## The band gap of crystals that contain gallium and the selection of a candidate

Among 8 crystals that contain gallium, one was sought whose band gap came to 3.106 eV, to within 0.200 eV. The candidates were calculated one by one with HSE06, using VASP. All structures used here had first been relaxed with PBEsol.

The table below lists the mean atomic mass of the candidates, which was known before the search began.

```
candidate          mean atomic mass (u)
GaN (wurtzite)                     41.9
Al3GaSb3P (Cm)                     68.4
AlGaBiSb (P3m1)                   106.9
NbGaF8 (Cmmm)                      31.5
LaAlGa2O6 (R3)                     40.1
Ga3In3As4P2 (Cm)                   76.3
Al2GaInSe2S4 (Pm)                  52.5
ScGa2InN4 (P-42m)                  44.4
```

For crystals that contain gallium, earlier work had found that the band gap tended to be smaller when the mean atomic mass was higher. This served as a guide in choosing candidates. The first crystal calculated was AlGaBiSb. Its band gap came out at 0.325 eV. The result fell short of the target, and a candidate with a lower mean atomic mass was chosen, Al3GaSb3P at 68.4 u. This gave 1.147 eV. As the value was below the target, GaN was calculated next, having a lower mean atomic mass, 41.9 u. It gave 3.235 eV. This crystal was therefore the one sought, and the search ended after three runs.